## Finding the biaxial strain in the (001) plane that gives AlB2N3 (Cm) a target density

We look for the biaxial strain in the (001) plane at which AlB2N3 (Cm) has a density of 2.779 g/cm³, within 0.007 g/cm³, and run rev-vdW-DF2 calculations in Quantum ESPRESSO 7.5 to find it. The data set contains runs at -1, 0, +1 and +2 % only.

At 0 %, the first calculation yields 2.875 g/cm³. Because the value is too high and stretching a crystal usually lowers its density, the search chooses +2 % next. That run returns 2.777 g/cm³.

With this result inside the tolerance, the search is complete. Interpolated between the runs, exactly 2.779 g/cm³ corresponds to about +1.96 %.